## Density of MgPb2SeS2 (Imm2) as a function of biaxial strain in the (001) plane

At which biaxial strain in the (001) plane does the density of MgPb2SeS2 (Imm2) reach 6.81 g/cm³, within 0.02 g/cm³? PBEsol calculations in VASP are used to find out. No settings other than -4.5, -3, -1.5 and 0 % can be run.

A first calculation at 0 % returns 6.69 g/cm³. Because stretching a crystal usually lowers its density, a value that is too low points to -1.5 % as the next setting. That run gives 6.82 g/cm³. That matches the target of 6.81 g/cm³ within the tolerance, and the search stops here.